The task is to find the pressure at which the change in volume per atom of AlGa2P3 (Cm) reaches -1.011 %, within 0.100 %. PBEsol+D3 calculations in GPAW 26.7.0 provide the answer. The available runs cover 1, 2, 3 and 4 GPa and no settings in between.

A first calculation at 3 GPa returns -3.065 %.

With the value too low and only one run done, we test 1 GPa to find the direction. It returns -1.078 %.

That result meets the tolerance, and the search ends after two runs.